Finding the biaxial strain in the plane normal to [001] that gives ZnF2 (rutile) a chosen width of the top valence band

The width of the top valence band of ZnF2 (rutile) is to be brought to 1.17 eV, within 0.01 eV, by a suitable choice of biaxial strain in the plane normal to [001]. The calculations use PBEsol in the unnamed code. Runs are possible at 0, +0.6, +1.2, +1.8 and +2.4 %, and not at any setting in between.

The first run, at 0 %, gives 1.21 eV. The search began at the edge of the available settings, where the result came out too high. This leaves one direction open, and the run with +0.6 % gives 1.14 eV. The search ends without a match. The target, 1.17 eV, lies between the results of the neighbouring settings 0 % and +0.6 %, and both miss it by more than the tolerance. The nearest is +0.6 % at 1.14 eV, and linear interpolation places the target near +0.34 %.